For Zn3CdTe2Se2 (Pm), the goal is an in-plane stress of 1.567 GPa, with a tolerance of 0.200 GPa. The setting to vary is the biaxial strain in the (001) plane, and each run is a SevenNet-0 calculation in SevenNet 0.13.0. The available runs cover -2.4, -1.2, +1.2 and +2.4 % and nothing in between.

A first run at +1.2 % returns 0.828 GPa.

The value so far is too low. Since more stretching needs more tensile stress, the next setting to try is +2.4 %, which gives 1.622 GPa. The value meets the target of 1.567 GPa within the tolerance. The search is complete after two runs.